### Which of the crystals of space group I4mm that contain germanium has the wanted mean nearest-neighbour distance

Calculations with r2SCAN in the unnamed code are used, one candidate at a time, to find which of 11 crystals of space group I4mm that contain germanium reaches a mean nearest-neighbour distance of 2.73 Å, allowing 0.02 Å.

Already known for all of them, the mean atomic mass is shown in the following table.

```
candidate,mean atomic mass (u)
TaSiGe,93.9
HfTi3Ge2,77.9
Ti3NbGe2,63.6
Ge4SnTe2S3,76.1
Fe2Si3Ge,44.8
SrMg2InGe,64.7
HfTiGe2O6,46.8
VSiGe,50.6
SrRhGe3,81.7
TiWGe,101.4
WSiGe,94.9
```

Among crystals of space group I4mm that contain germanium, a higher mean atomic mass has generally gone together with a larger mean nearest-neighbour distance in earlier results, which helps to decide which candidate to try.

The first candidate is WSiGe, with a calculated mean nearest-neighbour distance of 2.62 Å. Since the result lies below the target, the next candidate should have a higher mean atomic mass. The crystal TiWGe, with 101.4 u, gives 2.72 Å. The value is close enough to the target of 2.73 Å, so the search ends with this crystal.